# Screening of crystals that contain caesium for a given minimum direct gap

This search looks for a minimum direct gap of 4.5 eV, within 0.1 eV, among 9 crystals that contain caesium. Each candidate is calculated in turn with PBEsol in GPAW 26.7.0. Previous calculations provide the formation energy for all candidates. The table below collects them.

```
candidate         formation energy (eV/atom)
CsGeI2Cl (Pmmm)                       -1.115
CsPt2Se3 (R-3m)                       -0.647
CsRbGe2Br6 (Pm)                       -1.218
CsPt2Te3 (R-3m)                       -0.589
Cs2Se (P6_3/mmc)                      -1.051
Cs2PbSe3 (C2/m)                       -0.759
Cs2PdF6 (Fm-3m)                       -2.138
Cs5Br2Cl3 (Immm)                      -1.980
Cs5RbCl6 (P-3m1)                      -2.021
```

Earlier results for crystals that contain caesium show that a higher formation energy mostly goes with a smaller minimum direct gap. This trend guides the choice of candidates.

The search begins with CsRbGe2Br6. Its minimum direct gap is 3.0 eV. Since the value is below the target, we try Cs5Br2Cl3, with a lower formation energy of -1.980 eV/atom. This gives 4.4 eV. This lies within the tolerance, so this crystal is the one looked for.